# Choice of strain along [010] under uniaxial stress for a required mean nearest-neighbour distance in B4PN3 (Pmm2)

We need the strain along [010] under uniaxial stress that brings the mean nearest-neighbour distance of B4PN3 (Pmm2) to 1.6515 Å, within 0.0010 Å. Runs are made with GFN1-xTB in tblite. The calculations cover 0, +1.2, +2.4 and +3.6 %. No other settings are available.

The first run is at 0 %. It gives 1.6326 Å. Current result: too low. From physics, stretching a crystal usually moves its atoms apart. So the search moves to +2.4 %. Result: 1.6453 Å. By a straight line through the last two results, the target lies at about +3.6 %. Closest setting: +3.6 %. It gives 1.6517 Å. This is within the tolerance. The search ends after three runs.

The runs above are summarized in the table below, oldest first.

<table>
<tr><th>strain (%)</th><th>mean nearest-neighbour distance (Å)</th></tr>
<tr><td>0</td><td>1.6326</td></tr>
<tr><td>2.4</td><td>1.6453</td></tr>
<tr><td>3.6</td><td>1.6517</td></tr>
</table>